Which of 8 crystals that contain selenium has an effective electron mass of 0.149 mₑ, within 0.004 mₑ? We calculated the effective electron mass for one candidate at a time with PBE+D3(BJ) in Quantum ESPRESSO. The geometries used here come from an earlier relaxation with PBEsol.

The table gives the minimum direct gap of each candidate, taken from earlier calculations.

\begin{tabular}{lr}
\hline
candidate & minimum direct gap (eV) \\
\hline
Zn8Se3S5 (P3m1) & 1.58 \\
Cs2HgSe2 (Pbam) & 1.99 \\
Al2CuAgSe4 (I-4) & 0.98 \\
Mg3Se2S (Imm2) & 2.79 \\
Zn3CdSeS3 (P3m1) & 1.40 \\
NaBiSeS (R3m) & 1.51 \\
Cd3Te2Se (Imm2) & 0.60 \\
MgCd3Se2S2 (P3m1) & 0.95 \\
\hline
\end{tabular}

Earlier results for crystals that contain selenium suggest that the effective electron mass is mostly larger where the minimum direct gap is larger, and the search uses this as a guide. The first candidate is Cd3Te2Se, with an effective electron mass of 0.060 mₑ. Too low. A larger minimum direct gap should help, so Al2CuAgSe4 (0.98 eV) comes next, giving 0.120 mₑ. The result is below the target, so we moved to Zn3CdSeS3, whose minimum direct gap is larger at 1.40 eV. It gives 0.147 mₑ. This is the crystal sought, so the search ends here.